At what pressure does the density of GaInSbP (P3m1) reach 5.640 g/cm³, within 0.020 g/cm³? Calculations with PET-OMAD-S+D3(BJ) in UPET 0.3.1 answer this. We may pick from 0, 1.5, 3 and 6 GPa. No other setting can be run.

We start at 0 GPa. The result is 5.388 g/cm³.
We know that pressure raises the density. The current value is too low. This points to 3 GPa as the next setting. The result is 5.631 g/cm³.
The result matches 5.640 g/cm³ within the tolerance. We stop here.